Biaxial strain in the (001) plane as a means of setting the volume per atom of FePt (P4/mmm)

At which biaxial strain in the (001) plane does the volume per atom of FePt (P4/mmm) reach 13.78 Å³, within 0.02 Å³? Calculations with r2SCAN in VASP 6.6.1 are used to answer this. Calculations are available at -1.6, -0.8, 0, +0.8 and +1.6 % and at no other settings.

A first calculation is made at 0 % and returns 13.90 Å³. With the current result too high, the next step follows from the fact that stretching a crystal usually gives it more volume. That step is -0.8 %, and its value is 13.78 Å³. Here the result agrees with the target of 13.78 Å³ to within the tolerance, and the search closes after two runs.